### Tuning the effective hole mass of HfTi3O8 (Cmmm) by biaxial strain in the (100) plane

I look for the biaxial strain in the (100) plane that gives HfTi3O8 (Cmmm) an effective hole mass of 2.45 mₑ, within 0.01 mₑ. Method: r2SCAN, run in VASP 6.6.1. Only -3, -1.5, 0, +1.5 and +3 % can be computed, so I stay with those.

Starting point +3 %. Result: 2.16 mₑ. Since the first run sat at an extreme setting and gave too low a value, only one direction is left to search. The next run used 0 %. It gave 2.27 mₑ. The last step went the right way, only not far enough. At −1.5 % the result is 2.33 mₑ. The last two points, joined by a straight line, put the target near −4.5 %. Closest available: −3 %. It gives 2.45 mₑ. That meets the target of 2.45 mₑ, and I end the search.